This section searches 12 crystals of space group Pmm2 that contain carbon for a density of 3.9 g/cm³ within 0.4 g/cm³, calculating one candidate at a time with r2SCAN in VASP 6.6.1. The mean atomic mass of each candidate is already known and is listed in the following table.

```
candidate,mean atomic mass (u)
Zr3HfC2N2,63
TiNbW2C4,70
HfWC2,97
SnGeSiC,58
TaNbCN,75
ZrWC2,75
TaWCN,98
ZrSiC2,36
HfSiC2,58
Na4P3C4N,21
Si6SnC5,29
TiSiC2,25
```

In earlier results for crystals of space group Pmm2 that contain carbon, the mean atomic mass and the density mostly rise together, a higher mean atomic mass corresponding to a higher density. This trend directs the search.

TiNbW2C4 is calculated first and gives 10.7 g/cm³. The result exceeds the target. The next candidate is therefore Si6SnC5, whose mean atomic mass is lower at 29 u. Its result is 4.0 g/cm³. Since this crystal matches the target of 3.9 g/cm³, the search concludes with it.